Calculations with PBEsol in the unnamed plane-wave code are used to determine the biaxial strain in the (100) plane at which YBiSeO2 (Cmcm) has a band gap of 1.476 eV, within 0.010 eV. Calculations are available only at -1.2, 0, +1.2 and +2.4 %, so the question can be answered only for these settings.

For the first run, at 0 %, the value obtained is 1.448 eV.

Because the value falls short of the target and one run gives no direction, the next calculation is made at -1.2 %, with the result 1.510 eV. The target 1.476 eV falls between the results for -1.2 % and 0 %, which are adjacent settings. Both miss the tolerance. Closest: 0 %, at 1.448 eV. A straight line between the two results crosses the target near -0.5 %.